Question: which of 11 crystals of 5 elements has a Young's modulus of 56.3 GPa, within 3.0 GPa? The Young's modulus is calculated with SevenNet-0 in SevenNet, one candidate at a time. Earlier calculations give the volume per atom of each candidate:

| candidate | structure | volume per atom (Å³) |
|---|---|---|
| MgCu2SiSe2S2 | Fmm2 | 20.642 |
| Cd3Pb3Te3SeS2 | Cm | 28.050 |
| Cd10Hg2Te10SeS | P1 | 35.027 |
| BaSrHfTiO6 | Cm | 13.862 |
| Ti2TaPd3SiGe2 | Pm | 15.741 |
| ZrHf2Ti3Al2Ni | Pm | 18.153 |
| Rb2ZnSeSO6 | R-3m | 15.899 |
| Zn2CdGeSn2O8 | C2/m | 13.391 |
| ZrHfTiNi3Sn3 | Cm | 18.720 |
| NaLiCuW2O8 | P1 | 12.056 |
| Ba2SrCaAg4Bi4 | C2/m | 31.617 |

For crystals of 5 elements, earlier results indicate that the Young's modulus is mostly lower where the volume per atom is larger. The search uses this to decide which candidate to try. First candidate: Zn2CdGeSn2O8, with 106.0 GPa. Above the target. A larger volume per atom is needed, so MgCu2SiSe2S2 comes next, with 20.642 Å³. Its result is 54.6 GPa. This crystal meets the target. Done.